This memo tracks a search through 12 crystals that contain lead for a maximum zone-centre phonon frequency without LO shift of 348.8 cm⁻¹, within 20.0 cm⁻¹. Each candidate is run separately with WC in SIESTA. The volume per atom for each candidate is already known from earlier calculations:

```
candidate,volume per atom (Å³)
Pb2SeS (P4/mmm),27.7
Cd2PbSe2S (P-3m1),23.6
TiZn2PbO6 (R3),11.3
Zn2Pb (antifluorite),23.3
CaPbF4 (R-3m),15.1
Li2MgPb (P6_3/mmc),22.9
PbZrO3 (P4mm),14.4
Ba2ZrPbO6 (P4/mmm),15.3
SnPb (NiAs type),31.7
CsPbBr2Cl (P4/mmm),39.3
Ca2TiPbO6 (Fm-3m),13.1
BaPbCl6 (R-3m),28.2
```

Within crystals that contain lead, the maximum zone-centre phonon frequency without LO shift is mostly lower when the volume per atom is larger, based on earlier results. We lean on that here. The first candidate is SnPb, and its maximum zone-centre phonon frequency without LO shift comes out at 106.1 cm⁻¹. Below target, so on to Cd2PbSe2S, where the volume per atom is smaller (23.6 Å³). It gives 218.8 cm⁻¹. A linear estimate from the last two points lands at about 14.3 Å³ for volume per atom. The closest remaining candidate is PbZrO3 (14.4 Å³), which gives 566.9 cm⁻¹. From the last two runs, a linear estimate suggests a volume per atom near 20.2 Å³. Li2MgPb is closest among the rest at 22.9 Å³, and it comes out at 350.9 cm⁻¹. This crystal fits the requirement, which wraps up the search after four runs.